### Finding a wanted ionisation energy within films that contain germanium

Which of 13 films that contain germanium has an ionisation energy of 4.382 eV, within 0.100 eV? To answer this, LDA calculations in GPAW 26.7.0 were run for one candidate at a time.

Each candidate's mean nearest-neighbour distance, as obtained in earlier calculations, is given in the following table.

```
candidate,crystal structure,film,mean nearest-neighbour distance (Å)
GeO2(0001),P3_121,7.5 Å,1.7610
ZnGeAs2(110),I-42d,7.9 Å,2.3833
Ge2SnTe2Se(11-20),P3m1,8.3 Å,2.6858
MgGeO3(11-20),R-3,4.9 Å,1.8558
GeS2(0001),P3_221,9.2 Å,2.1666
Ge5Te4S(010),Cm,8.1 Å,2.6537
Cs2GeCl6(111),Fm-3m,22.8 Å,2.5583
GeTe(100),–,"12 Å, Ge at the surface",2.7352
Ga2GeTe(11-20),R3m,4.2 Å,2.4677
BeGeAs2(11-20),R3m,3.8 Å,2.2265
SiGeN2O(010),Cc,11.2 Å,1.6857
Si2GeN4(010),P2_1/m,4.4 Å,1.6951
Si2GeSnC2(11-20),P3m1,5.2 Å,1.9526
```

Among films that contain germanium, a larger mean nearest-neighbour distance had mostly gone with a lower ionisation energy in earlier results. The search used this as a guide, within films that contain germanium only.

Candidate 1, Ge5Te4S(010), gave an ionisation energy of 4.847 eV. The result lay above the target. The next candidate, GeTe(100), had a larger mean nearest-neighbour distance (2.7352 Å) and gave 4.387 eV. It matched 4.382 eV within the tolerance, which identified it as the crystal looked for. The search took two runs.